# Setting the bulk modulus of AlSb (zinc blende) by varying the pressure

The aim of this part is to find the pressure at which the bulk modulus of AlSb (zinc blende) reaches 61.91 GPa, to within 1.00 GPa, using PBEsol calculations in Quantum ESPRESSO. Only the settings 0, 2, 4 and 6 GPa were available for the runs.

Starting at 0 GPa, the calculation returns 53.69 GPa. A value below the target was obtained in the first run, which used a setting at one end of the range. The search is therefore continued on the one remaining side, with 4 GPa. The result is 70.61 GPa. The last two runs give a straight line that meets the target at roughly 1.9 GPa, and the run at the closest available setting, 2 GPa, gives 62.32 GPa. As this falls within the allowed deviation from 61.91 GPa, the search stopped here, having taken three runs in total.